## Sc3GaO6 (R3): finding the pressure that gives the wanted band gap

This report tracks a search: we vary the pressure for Sc3GaO6 (R3) until its band gap reaches 6.81 eV within 0.01 eV, calculating with PBE0 in the unnamed plane-wave code. The crystal structures come from an earlier relaxation with PBEsol. At present the workflow accepts just the settings 0, 5, 10 and 20 GPa.

Our first run uses 0 GPa and returns 6.74 eV. At the outermost setting the first run gives a value that is too low. The remaining candidates all lie on one side, and the next run, with 5 GPa, gives 6.81 eV. This is within the tolerance, so the search ends.